I wanted to find the biaxial strain in its plane at which MoO3 (single layer) has an ionisation energy of 8.550 eV (tolerance 0.010 eV), so I ran Quantum ESPRESSO with PBE at several settings. Runs are possible only at -1.6, -0.8, 0, +0.8 and +1.6 %.

The first calculation was at -0.8 %. It came out at 8.441 eV. Since the value was too low and one run says nothing about the direction, I checked -1.6 % too and found 8.386 eV. The last two runs, joined by a straight line, point to about +0.79 %. I went with +0.8 %, the closest I could do, which gave 8.546 eV. This is close enough to 8.550 eV, and the search ended with that run.